**Searching crystals that contain lead for a wanted mean nearest-neighbour distance**

The task is to find, among 10 crystals that contain lead, a crystal whose mean nearest-neighbour distance is 2.867 Å within 0.040 Å. The calculations use r2SCAN in the unnamed plane-wave code. They are done one candidate at a time. The candidates and their known mean atomic mass:

| candidate | structure | mean atomic mass (u) |
|---|---|---|
| PbCl2 | Pnma | 92.70 |
| Pb2SeS | P4/mmm | 131.36 |
| Pb2TeSe | C2/m | 155.24 |
| Ti4ZnPbN2 | P-6m2 | 61.51 |
| SnPb4TeSe4 | R3m | 139.10 |
| PbSe | rock salt | 143.09 |
| ZrAl2PbO6 | R32 | 44.84 |
| SnPb | I-4m2 | 162.95 |
| Pb2TeO5 | C2/m | 77.75 |
| ZrFe2PbO6 | R32 | 50.61 |

Earlier results for crystals that contain lead show a trend. Those with a higher mean atomic mass mostly have a larger mean nearest-neighbour distance. We use this to guide the choice.

The first candidate is ZrFe2PbO6. Its mean nearest-neighbour distance comes out as 2.025 Å.

Below the target, so we move to a higher mean atomic mass. Pb2SeS (131.36 u) yields 3.039 Å.

Above the target, so we move to a lower mean atomic mass. PbCl2 (92.70 u) yields 2.853 Å.

This crystal is the one sought. The search took three runs.